## Searching crystals that contain sulfur for a target longitudinal speed of sound

We look for a crystal with a longitudinal speed of sound of 3.99 km/s, allowing 0.09 km/s, among 12 crystals that contain sulfur. One candidate at a time is calculated with PBEsol in VASP.

Each candidate's mean atomic mass is known from the start and appears in the following table.

<table>
<tr><th>candidate</th><th>structure</th><th>mean atomic mass (u)</th></tr>
<tr><td>ScBS3</td><td>R-3c</td><td>30</td></tr>
<tr><td>Zn2Hg2TeS3</td><td>P3m1</td><td>94</td></tr>
<tr><td>ZnCd2SeS2</td><td>P3m1</td><td>72</td></tr>
<tr><td>Zn2GaCuS4</td><td>I-42m</td><td>49</td></tr>
<tr><td>Be4CdSe3S2</td><td>I-4m2</td><td>45</td></tr>
<tr><td>Cd3TeSeS</td><td>P3m1</td><td>96</td></tr>
<tr><td>CsLaS2</td><td>R-3m</td><td>84</td></tr>
<tr><td>MgCdS2</td><td>R3m</td><td>50</td></tr>
<tr><td>Ca2SeS</td><td>P4/mmm</td><td>48</td></tr>
<tr><td>Be3CdSeS3</td><td>R3m</td><td>39</td></tr>
<tr><td>MgZn3Cd2S6</td><td>P31m</td><td>53</td></tr>
<tr><td>Au3AsS3</td><td>R3c</td><td>109</td></tr>
</table>

Within crystals that contain sulfur, the longitudinal speed of sound has mostly been lower where the mean atomic mass is higher, according to earlier results. This rule, limited to crystals that contain sulfur, steers the choice of candidates.

The first candidate is Be3CdSeS3, with a longitudinal speed of sound of 5.89 km/s.

That is too high, so the next candidate has a higher mean atomic mass: CsLaS2, with 84 u. It gives 3.97 km/s.

This crystal is the one that was looked for, so the search ends here.